Goal: find the share of Se replaced by S at which the lattice parameter c of WMoSe4 (P-6m2) reaches 12.6879 Å, within 0.0400 Å. Calculations with PBE+D3(BJ) in the unnamed code answer this. Calculations are available at 0, 25, 50, 75 and 100 % and at no other settings.

At 0 % the result is 12.7611 Å. Result too high at the extreme setting used first. Only one side is left to try, starting with 25 %: 12.5854 Å. Search ends without a match. 12.6879 Å lies between the results of the neighbours 0 % and 25 %, yet both miss the tolerance. 0 % comes closest at 12.7611 Å, and linear interpolation puts the target near 10 %.